Screening crystals of space group C2 for a target formation energy

Among 10 crystals of space group C2, one with a formation energy within 0.100 eV/atom of −2.570 eV/atom is sought. Calculations are performed with PBE in the unnamed code for a single candidate at a time.

Values of the mean nearest-neighbour distance from earlier calculations are listed below for all candidates.

| candidate | mean nearest-neighbour distance (Å) |
|---|---|
| Ge3Se2O4 | 1.90 |
| Au4N3F3 | 2.04 |
| SrAg4PbO4 | 2.14 |
| Nb2S5 | 2.30 |
| SrCaAg4O4 | 2.14 |
| Li2PdO2 | 1.99 |
| LuTaO4 | 1.98 |
| Au9HgSn2 | 2.92 |
| Na3LiAl4O8 | 1.88 |
| YSc4GaN6 | 2.23 |

Earlier results for crystals of space group C2 show that those with a larger mean nearest-neighbour distance mostly have a higher formation energy. This guides the choice of candidates.

YSc4GaN6 is calculated first. Its formation energy is −1.467 eV/atom.

This is too high, so a crystal with a smaller mean nearest-neighbour distance is taken next. The choice is Ge3Se2O4, with a mean nearest-neighbour distance of 1.90 Å, and it gives −1.030 eV/atom.

Contrary to expectation, the result for Ge3Se2O4 moves away from the target. Since the mean nearest-neighbour distance does not account for everything, the search is continued. Since the result is too high, the search moves to a smaller mean nearest-neighbour distance. The candidate Na3LiAl4O8, whose mean nearest-neighbour distance is 1.88 Å, gives −2.585 eV/atom.

This result matches the target within the tolerance, so the crystal is the one being looked for. The search required three runs.